The aim was to find, among 12 films that contain aluminium, one whose band gap is 2.16 eV to within 0.10 eV, calculating candidates one after another with PBEsol in VASP 6.6.1.

From earlier calculations, the candidates have the following values of mean nearest-neighbour distance.

```
candidate       crystal structure                     film  mean nearest-neighbour distance (Å)
Al4AsP3(010)                   Cm                    3.9 Å                               2.3112
Al3Cu3Ru4(100)               C2/m                    7.3 Å                               2.5016
AlCo2Pt(110)                 Pmmm                    8.5 Å                               2.4871
AlAs(10-10)              wurtzite                   13.9 Å                               2.4317
Al2CuPt(001)                 P2_1                   14.5 Å                               2.5128
AlCuTe2(11-20)               P3m1                    8.5 Å                               2.5688
AlBN2(11-20)                 P3m1                    4.3 Å                               1.5747
LiAlO2(001)              P4_12_12                   14.1 Å                               1.7787
Al6In(100)                   C2/m                    9.4 Å                               2.8076
AlGaO3(100)                  C2/m                   11.8 Å                               1.8098
Al3Ru2(001)                     –  14 Å, Al at the surface                               2.5181
AlInP2(110)                 I-42d                    6.0 Å                               2.3837
```

The choice is guided by earlier results for films that contain aluminium, in which a larger mean nearest-neighbour distance mostly came with a smaller band gap.

1. Starting with AlAs(10-10), we obtain 1.40 eV.
2. The result is under the target, so the next choice was Al4AsP3(010), with its smaller mean nearest-neighbour distance of 2.3112 Å. It gives 2.09 eV.

With this the target of 2.16 eV is met within the tolerance, and this crystal is the answer.